To find which of 8 films with (0001) faces that contain oxygen reaches a surface energy of 1.267 J/m², to within 0.030 J/m², the candidates go through SevenNet-0+D3(BJ) calculations in SevenNet 0.13.0 one at a time. The table shows the mean nearest-neighbour distance for every candidate, taken from earlier calculations.

\begin{tabular}{lrrr}
\hline
candidate & crystal structure & film & mean nearest-neighbour distance (Å) \\
\hline
GeO2(0001) & P3\_221 & 5.7 Å & 1.710 \\
SnO2(0001) & P3\_121 & 12.5 Å & 1.968 \\
SiO2(0001) & P3\_221 & 7.3 Å & 1.592 \\
Gd2O3(0001) & P-3m1 & 11.7 Å & 2.313 \\
GaInO3(0001) & R-3 & 18.8 Å & 1.998 \\
Al2O3(0001) & R-3c & 6.6 Å & 1.784 \\
In2O3(0001) & R-3c & 14.5 Å & 2.111 \\
Ga2O3(0001) & R-3c & 6.7 Å & 1.877 \\
\hline
\end{tabular}

Among films with (0001) faces that contain oxygen, a larger mean nearest-neighbour distance has mostly gone with a lower surface energy in earlier results, and the search uses this to pick candidates.

1. First up is GaInO3(0001), which gives 1.327 J/m².
2. The result is too high. Aiming lower, we pick a candidate with a larger mean nearest-neighbour distance, namely In2O3(0001) with 2.111 Å, and obtain 1.278 J/m².

This is the crystal the search was looking for, found after two runs.